**Search among crystals of space group P6_3/mmc for a specified mean nearest-neighbour distance**

Among 11 crystals of space group P6_3/mmc, the one with a mean nearest-neighbour distance of 2.8930 Å, within 0.0300 Å, was sought. The mean nearest-neighbour distance was calculated for one candidate at a time with PBE+rVV10L in VASP 6.6.1. Each candidate's mean atomic mass, known beforehand, is shown below.

```
candidate,mean atomic mass (u)
Sc2In,68.24
MoN,54.98
Ge,72.63
SnS2,60.94
RuSe2,86.34
WS2,82.65
BaAgBi,151.39
Cu3Sn,77.34
TaS2,81.69
Ag,107.87
BN,12.41
```

The selection was guided by earlier results for crystals of space group P6_3/mmc, in which a higher mean atomic mass is mostly accompanied by a larger mean nearest-neighbour distance.

The first candidate is MoN, whose mean nearest-neighbour distance was calculated as 2.1617 Å.

Too low a result led to the choice of a crystal with a higher mean atomic mass, namely Ag (107.87 u), which yielded 2.8954 Å.

With this, the sought crystal was found after two runs in total.